Goal: among 9 crystals that contain aluminium, find one with a band gap of 2.82 eV (tolerance 0.20 eV). Each candidate is calculated separately in GPAW 26.7.0 at the PBE0@PBE level. The crystal structures were relaxed beforehand with PBEsol.

The mean atomic mass, already known, is listed for each candidate:

| candidate | structure | mean atomic mass (u) |
|---|---|---|
| LaAlInN3 | P3m1 | 53.8 |
| Al4GaInN6 | P3m1 | 31.4 |
| Al3GaAs2N2 | P-4m2 | 41.1 |
| Al3Sb2P | I-4m2 | 59.2 |
| GaAlP2 | F-43m | 39.7 |
| Lu2AlGaO6 | R3 | 54.3 |
| Al2AsP | Cm | 40.0 |
| Al3AsP2 | Imm2 | 36.3 |
| AlF3 | R-3c | 21.0 |

Earlier results for crystals that contain aluminium show that those with a higher mean atomic mass mostly have a smaller band gap. This guides the choice. For LaAlInN3, taken first, the band gap is 2.32 eV. The result is below target. Next comes Al3GaAs2N2, whose mean atomic mass is lower at 41.1 u, and it gives 2.00 eV. Al3GaAs2N2 does not fit the trend and moves the value away from the target. The mean atomic mass cannot be the whole story. To bring the value up, Al3AsP2 is chosen (mean atomic mass 36.3 u, lower). Result: 2.77 eV. That matches. Search done after three runs.